Target: a density of 4.272 g/cm³ ± 0.006 g/cm³ for Zr2N2O (I4/mmm). Parameter varied: pressure. Method: PET-MAD-S 1.6, UPET 0.3.1. Calculations can be carried out at the following settings only: 0, 1.5, 3 and 4.5 GPa.

At 0 GPa the first result is 4.227 g/cm³. At this stage the result is too low, and pressure raises the density. Setting 3 GPa is therefore run next. It gives 4.314 g/cm³. Estimate (straight line through the last two runs): about 1.6 GPa. Next run at 1.5 GPa, nearest available. Result: 4.271 g/cm³. This meets the target of 4.272 g/cm³ within the tolerance, and the search stops here.